The substitution energy of bismuth-doped crystals: a search for a given value

The question was which of 13 bismuth-doped crystals had a substitution energy of 1.2 eV, within 0.1 eV. The substitution energy was calculated for one candidate at a time with PET-MAD-S 1.6 in UPET 0.3.1. Before the search, the distance to the site's neighbours of every candidate was available from earlier work, and these values were tabulated as follows.

```
candidate     crystal structure                      defect  mean distance to neighbours (Å)
In                       I4/mmm  Bi-doped, cell of 32 atoms                             3.40
SiGe2Pb                     R3m  Bi-doped, cell of 28 atoms                             2.73
NbTe2                      C2/m  Bi-doped, cell of 27 atoms                             2.92
Zn2TeSe                   P-4m2  Bi-doped, cell of 32 atoms                             2.62
Ge3Sn                      P3m1  Bi-doped, cell of 36 atoms                             2.82
Ni3Pd3Si2Ge                 P-6  Bi-doped, cell of 27 atoms                             2.69
Li3Ag3Sn2                  Pmm2  Bi-doped, cell of 32 atoms                             3.02
CuRh2Se4                 spinel  Bi-doped, cell of 28 atoms                             2.67
Sn4Pb2Te3Se3               P2/m  Bi-doped, cell of 24 atoms                             3.11
Mg3Cu2As2Te              P4/mmm  Bi-doped, cell of 32 atoms                             2.81
Co4SiGe3                     R3  Bi-doped, cell of 32 atoms                             2.76
Ge2Sb2Te5                    Cm  Bi-doped, cell of 36 atoms                             3.14
SnPb3Te3Se               P4/mmm  Bi-doped, cell of 32 atoms                             3.17
```

In selecting candidates, I relied on the trend found earlier for bismuth-doped crystals: those with a larger distance to the site's neighbours mostly showed a lower substitution energy. First, Bi-doped Co4SiGe3 was calculated, with a result of 3.5 eV. Since the result was too high, the next candidate was chosen with a larger distance to the site's neighbours. This was Bi-doped SnPb3Te3Se (3.17 Å), which gave 0.9 eV. Based on a linear estimate from the last two results, the target corresponded to a distance to the site's neighbours of about 3.12 Å. Next came Bi-doped Sn4Pb2Te3Se3, the nearest remaining candidate (3.11 Å), which gave 0.8 eV. With Bi-doped Sn4Pb2Te3Se3, the value moved further from the target, against expectation. This indicated that other factors besides the distance to the site's neighbours played a part, and the search continued. To bring the value up, the search moved to a smaller distance to the site's neighbours: Bi-doped NbTe2, with 2.92 Å, gave 1.3 eV. This crystal met the target within the tolerance, which concluded the search after four runs.